Our aim was to tune the thickness of a film with (110) faces until the ionisation energy of SrCl2 (fluorite) came within 0.002 eV of 7.144 eV. All runs were done in GPAW with HSE06@PBE. We did not relax the structures in this step. They had already been relaxed with r2SCAN. Only the settings 7.3, 12.2, 17.1 and 22 Å were possible for the runs.

We started at 7.3 Å and got 6.953 eV. The value from the first run, at the extreme setting, was too low. With only one direction left to go, we moved on to 12.2 Å. This run gave 7.118 eV. The last step went the right way but not far enough, so we went on to 17.1 Å. It gives 7.145 eV. That is within the tolerance, so the search stops here.